The task is to find the biaxial strain in the (0001) plane at which the density of MgSnO3 (R-3) reaches 5.60 g/cm³, within 0.01 g/cm³. This is determined by calculations with rigid-ion Morse in LAMMPS. Only the settings -1.5, -1, -0.5 and 0 % can be run.

The first run, at 0 %, gives 5.54 g/cm³. Stretching a crystal usually lowers its density, and the value so far is too low. The next run accordingly uses -1 % and yields 5.61 g/cm³. This meets the target of 5.60 g/cm³ within the tolerance, and the search stops here.